Which of 13 crystals that contain nitrogen has a density of 4.70 g/cm³, within 0.10 g/cm³? We calculate the density for one candidate at a time with PBEsol+D3 in SIESTA. The mean atomic mass of every candidate is already known and is listed below.

<table>
<tr><th>candidate</th><th>structure</th><th>mean atomic mass (u)</th></tr>
<tr><td>Si2Ge3SnN8</td><td>Pm</td><td>36.06</td></tr>
<tr><td>Al6SbAs3N2</td><td>P3m1</td><td>44.70</td></tr>
<tr><td>AlBN2</td><td>P-4m2</td><td>16.45</td></tr>
<tr><td>MgBe2N2</td><td>P-3m1</td><td>14.07</td></tr>
<tr><td>Ca2MgHgI2N2</td><td>Cmm2</td><td>73.36</td></tr>
<tr><td>Ga3P2N</td><td>I-4m2</td><td>47.52</td></tr>
<tr><td>AlIn2BN4</td><td>I-4</td><td>40.43</td></tr>
<tr><td>Ca2AuN</td><td>Cmcm</td><td>72.78</td></tr>
<tr><td>Ga5Sb4N</td><td>I-4</td><td>84.97</td></tr>
<tr><td>AlIn2N3</td><td>P3m1</td><td>49.77</td></tr>
<tr><td>Al3BN4</td><td>P-43m</td><td>18.47</td></tr>
<tr><td>Ca2MgZnI2N2</td><td>Cmm2</td><td>56.46</td></tr>
<tr><td>GaAlN2</td><td>P3m1</td><td>31.18</td></tr>
</table>

Earlier results for crystals that contain nitrogen show that those with a higher mean atomic mass mostly have a higher density. This guides the choice of the next candidate.

The first candidate is AlIn2BN4. Its density comes out as 6.04 g/cm³.

Since the value is above the target, the next choice is MgBe2N2, whose mean atomic mass is lower at 14.07 u. The result is 3.11 g/cm³.

A straight line through the last two results puts the target at a mean atomic mass of about 28.37 u. Of those left, GaAlN2 comes nearest (31.18 u), and it gives 4.75 g/cm³.

The search ends with this crystal, which meets the target after three runs.